Searching crystals of space group R-3c for a chosen maximum zone-centre phonon frequency without LO shift

The question was which of 8 crystals of space group R-3c reaches a maximum zone-centre phonon frequency without LO shift of 308 cm⁻¹ within 20 cm⁻¹, and we answered it by calculating one candidate at a time with CHGNet 0.3.0 in the chgnet package.

Earlier calculations provide the volume per atom for the candidates, as summarised in the table.

```
candidate  volume per atom (Å³)
Ga2S3                     19.18
ScBO3                     10.30
Sr3FeIrO6                 13.99
AlBO3                      8.09
FeBO3                      9.30
Sr3CoIrO6                 13.90
CoCO3                      9.71
GaBO3                      8.92
```

Earlier results for crystals of space group R-3c show that those with a larger volume per atom mostly have a lower maximum zone-centre phonon frequency without LO shift, which guides the choice among these candidates.

1. The first candidate is FeBO3, whose maximum zone-centre phonon frequency without LO shift comes out as 1042 cm⁻¹.
2. Too high, so a larger volume per atom was needed next. Ga2S3, with a volume per atom of 19.18 Å³, yields 297 cm⁻¹.

The target, 308 cm⁻¹, is thus matched within the tolerance, and the search ends with this crystal after two runs.